For KLaCr2O6 (P4/mmm), the aim is to locate the pressure at which the density equals 5.45 g/cm³ within 0.01 g/cm³. The runs below were done with PET-OMat-S in UPET. For this question the available runs cover 0, 2, 4 and 8 GPa only.

At 0 GPa, the starting point, the calculation yields 5.38 g/cm³. The value so far is too low, and since pressure raises the density, the next setting to try is 2 GPa, which gives 5.45 g/cm³. The result lies within the allowed deviation from the target, so the search ends after two runs.